Worked example: tuning the mean nearest-neighbour distance of TaW2 (Fmmm) through the strain along [001] under uniaxial stress

Suppose we need TaW2 (Fmmm) with a mean nearest-neighbour distance of 2.724 Å, within 0.002 Å. Which strain along [001] under uniaxial stress achieves this? Calculations with EAM in LAMMPS will tell. Calculations are available only at the following settings: -2.4, -1.2, 0, +1.2 and +2.4 %.

At 0 %, the first result is 2.746 Å. The value so far is too high. Because stretching a crystal usually moves its atoms apart, the next setting should lie on the side this indicates, so we try -1.2 %. It gives 2.739 Å. Drawing a straight line through the last two points gives an estimate of about -3.8 %. We run the nearest setting, -2.4 %, and get 2.723 Å. With this result inside the tolerance, the search ends after three runs.